The aim is a lattice parameter a of 18.5713 Å for Ca2Si2As3Br3 (Cm), within 0.0800 Å, by changing the share of As replaced by P. Each setting was calculated with PBEsol, using VASP. Since the calculations can only be done at 0, 33.3, 66.7 and 100 %, the question really comes down to which of these settings gets closest.

At 100 %, the starting point, the result is 17.2629 Å. Starting at an extreme setting has a useful consequence here: the value was too low, so every remaining candidate lies on the same side. The next run used 66.7 % and returned 18.0939 Å. A straight line through the last two runs reaches the target at about 48 %. The nearest setting available is 33.3 %, which gives 18.5676 Å. That meets the target: at 33.3 % the value is 18.5676 Å, close enough to 18.5713 Å. It took three runs in all.